### Screening nitrogen interstitials for a given defect formation energy

The goal is a crystal with a defect formation energy of 5.1 eV. A deviation of up to 0.2 eV is accepted. There are 13 nitrogen interstitials to choose from. We calculate them one by one with PBEsol in the unnamed code.

The maximum shift of a host atom of each candidate is known from earlier calculations. The values are listed below.

| candidate | crystal structure | defect | max. shift of a host atom (Å) |
|---|---|---|---|
| Ru6WMo | P-6m2 | N interstitial, cell of 25 atoms | 0.13 |
| NbVN2 | Pmm2 | N interstitial, cell of 33 atoms | 0.63 |
| CoNi3Si8 | Cmmm | N interstitial, cell of 25 atoms | 0.32 |
| Hf3Ge2 | P4/mbm | N interstitial, cell of 31 atoms | 0.23 |
| LaIn2N3 | P-3m1 | N interstitial, cell of 25 atoms | 0.40 |
| Cu3Ge | P6_3/mmc | N interstitial, cell of 25 atoms | 0.40 |
| RuO2 | Pa-3 | N interstitial, cell of 25 atoms | 0.69 |
| B6PN5 | P31m | N interstitial, cell of 37 atoms | 0.59 |
| TaNb2N3 | P-6m2 | N interstitial, cell of 25 atoms | 0.67 |
| Al2GaInN4 | P-42m | N interstitial, cell of 65 atoms | 0.76 |
| Os | hcp | N interstitial, +1.5% biaxial strain in the (0001) plane, cell of 37 atoms | 0.13 |
| Ir3SnO8 | P2/m | N interstitial, cell of 25 atoms | 0.73 |
| GaInN2 | P3m1 | N interstitial, cell of 37 atoms | 0.56 |

The choice follows a trend seen in earlier results for nitrogen interstitials. Those with a larger maximum shift of a host atom mostly have a higher defect formation energy.

The search begins with the N interstitial in TaNb2N3, which gives a defect formation energy of 4.8 eV. This is too low. So a crystal with a larger maximum shift of a host atom is next: the N interstitial in RuO2, with a maximum shift of a host atom of 0.69 Å. It gives 5.2 eV. With 5.2 eV, the N interstitial in RuO2 meets the target. The search ends after two runs.